This section describes a search among 13 selenium-doped crystals that contain sulfur for a substitution energy of 0.162 eV, within a tolerance of 0.030 eV. Each candidate was calculated in turn with PBE+D3(BJ) as implemented in VASP 6.6.1.

For each candidate, the change in volume per atom is already known from earlier calculations, as listed below.

```
candidate  crystal structure                      defect  change in volume (%)
ReMoTeS3                P3m1  Se-doped, cell of 24 atoms                  -0.6
BiSbTe2S                 R3m  Se-doped, cell of 35 atoms                   0.5
BiSBr                   Pnma  Se-doped, cell of 24 atoms                   1.2
NbW3S8                 P-6m2  Se-doped, cell of 36 atoms                   0.6
TiPtTe3S                  Pm  Se-doped, cell of 24 atoms                  -1.2
ZrS2               CdI2 type  Se-doped, cell of 27 atoms                   0.8
NbWMo2S8                Pmm2  Se-doped, cell of 24 atoms                   1.0
HfSnS4                  P3m1  Se-doped, cell of 24 atoms                   1.0
ReSnS4                 P-6m2  Se-doped, cell of 24 atoms                   0.8
Sb2Te2S                  R3m  Se-doped, cell of 35 atoms                   0.6
ZrMoS4                 P-6m2  Se-doped, cell of 24 atoms                   0.8
BiSb3Te5S                R3m  Se-doped, cell of 40 atoms                  -0.6
LiTi3S6                P-3m1  Se-doped, cell of 30 atoms                   0.8
```

The choice is guided by earlier results for selenium-doped crystals that contain sulfur: those with a larger change in volume per atom mostly also have a higher substitution energy.

1. Starting with Se-doped BiSb3Te5S, we obtain a substitution energy of -0.182 eV.
2. Too low a value calls for a larger change in volume per atom. The next candidate is Se-doped BiSbTe2S, at 0.5 %, and it gives 0.168 eV.

This crystal is the one we were looking for, and the search ends here.